The density is to be calculated, candidate by candidate, for 13 crystals that contain palladium until one matches 8.806 g/cm³ within 0.400 g/cm³. All runs use PET-OMAD-S in UPET. Each candidate's mean atomic mass, known in advance, is given in the table.

```
candidate           mean atomic mass (u)
Pd2Si (P6_3/mmc)                   80.31
LaPd3 (Cu3Au type)                114.54
VPdGe (P4/nmm)                     76.66
PdPt (I4_1/amd)                   150.75
Hf3Pd5 (P4/mmm)                   133.45
Ag2PdBr4 (P4/mmm)                  91.68
Ta2Pd5Ir5 (P2/c)                  154.59
LiPd7 (Fm-3m)                      93.99
CuAgPdSn (R3m)                     99.14
PdPtSi (Amm2)                     109.86
Cd3Pd3Sb2 (Pm)                    112.50
PdRhO2 (R-3m)                      60.33
Ti2TaPdSi4 (Pmmm)                  61.93
```

The choice of the next candidate follows a trend seen in earlier results for crystals that contain palladium: a higher mean atomic mass mostly accompanies a higher density.

1. For CuAgPdSn, the first candidate, the density comes out as 10.351 g/cm³.
2. Too high: the next candidate needs a lower mean atomic mass. Pd2Si, at 80.31 u, yields 9.616 g/cm³.
3. To lower the result, the search moves to a lower mean atomic mass with Ti2TaPdSi4 (61.93 u), which gives 7.102 g/cm³.
4. Linear estimation gives a mean atomic mass of about 74.39 u for the target. Among the candidates left, VPdGe lies nearest at 76.66 u, and its result is 8.842 g/cm³.

After four runs, this crystal is identified as the one sought.